In this example we search for a value of the pressure. At that value, the lattice parameter b of CoPd3Si3Ge (Pm) should be 3.30 Å, give or take 0.01 Å. We use optB86b-vdW in VASP for every run. Only the following settings can be chosen for a run: 0, 2, 4 and 8 GPa.

The first run is at 0 GPa. It gives 3.37 Å. The current value is too high. Here the physics helps, since pressure usually shortens the lattice parameters. The next setting is therefore 2 GPa. It gives 3.35 Å. A linear estimate from the last two runs points to about 7.0 GPa. We cannot use that exact value. The closest setting is 8 GPa, and it gives 3.30 Å. This value lies within the tolerance. The search ends after three runs.